This section determines the biaxial strain in the (0001) plane that gives La2SO2 (P-3m1) a density of 5.86 g/cm³, within 0.01 g/cm³, from PET-OMAD-S+D3(BJ) calculations in UPET. The available settings are limited to 0, +1.5, +3 and +4.5 %.

At 0 %, the first calculation yields 5.99 g/cm³. So far the result is too high. From physics, stretching a crystal usually lowers its density. This points to +3 %, and the run gives 5.75 g/cm³.

A linear estimate from the last two runs places the target near +1.6 %. We run the closest available setting, +1.5 %, and obtain 5.86 g/cm³. This value is within the tolerance, which ends the search.